Which biaxial strain in the (100) plane brings the strain normal to the plane of W2Se3S (Cm) to -1.856 %, give or take 0.200 %? The answer comes from PET-OMat-S+D3(BJ) calculations in UPET 0.3.1. Results are available for -3, -1.5, +1.5 and +3 %, and nowhere in between.

At -1.5 %, the starting run gives 0.947 %. The value so far is too high. Since a crystal that is stretched in a plane usually gets thinner across it, the next run uses +3 %, which gives -1.781 %. Since this lies within the tolerance of the target, no further runs are needed.